The aim is to find the pressure at which InAg3 (Cu3Au type) has a maximum zone-centre phonon frequency without LO shift of 157 cm⁻¹, to within 1 cm⁻¹. Runs are made with PBEsol in VASP. The available settings are 0, 2.5, 5 and 7.5 GPa. Runs at other values are not possible.

A first calculation at 7.5 GPa gives 185 cm⁻¹.

Next run: 2.5 GPa, which gives 167 cm⁻¹. It was chosen because the first run used a setting at one end of the range and gave too high a value, so all remaining candidates lie on one side.

From the last two results, a straight line meets the target at roughly -0.3 GPa. The run at 0 GPa, the closest available, gives 157 cm⁻¹.

With this, the target 157 cm⁻¹ is met within the tolerance. The search is complete.